At which strain along [010] under uniaxial stress does the effective hole mass of TiO2 (Pnma) reach 1.821 mₑ, within 0.006 mₑ? I answer this question with calculations using PBEsol in the unnamed plane-wave code. The available data are limited to the settings -1.5, 0, +1.5 and +3 %.

I started the search at +1.5 %, where the value comes out as 1.669 mₑ. As the value is too low and its dependence on the setting is not yet known, I made a second run at +3 %. It gives 1.562 mₑ.

From the last two runs, a linear estimate puts the target at roughly −0.6 %. At 0 %, the nearest available setting, the result is 1.801 mₑ. That step was in the right direction but too short. The next run, further on at −1.5 %, gives 1.817 mₑ. This meets the target of 1.821 mₑ within the tolerance, which concludes the search.